Finding a crystal among crystals that contain niobium that has the wanted maximum atomic spin moment

Question: which of 13 crystals that contain niobium reaches a maximum atomic spin moment of 0.49 μB, to within 0.10 μB? Candidates are run one after another with PBE in CP2K.

From earlier calculations, the candidates have the following values of density of states near the Fermi level:

```
candidate,DOS within 0.2 eV of the Fermi level (states/eV per atom)
TiNbCoSi2 (I-4m2),0.90
TaNbNi6 (P4/mmm),1.56
NbCrO4 (Cmmm),0.15
NbMnGe4 (C2/m),0.46
Ba2NbFeO6 (P4/mmm),0.21
NbVO4 (P-4m2),0.20
ZrNbFe4 (F-43m),1.03
Sr2NbFeO6 (P4/mmm),0.24
NbVMn (Imma),0.86
TiNbPb2O6 (P4/mmm),0.24
HfNbFe4 (F-43m),0.97
NbAlCoNi (P4mm),0.65
NbMn (Cmmm),1.17
```

Since earlier results for crystals that contain niobium show a higher density of states near the Fermi level mostly going with a smaller maximum atomic spin moment, the search follows that pattern when choosing candidates.

We start with HfNbFe4, which gives 1.88 μB. Too high. We move to a higher density of states near the Fermi level and try NbMn (1.17 states/eV per atom), which gives 1.30 μB. Drawing a straight line through the last two points, the target should sit near a density of states near the Fermi level of 1.45 states/eV per atom. TaNbNi6 is nearest among those left, with 1.56 states/eV per atom, and comes out at 0.49 μB. That matches the target of 0.49 μB, so the search ends here.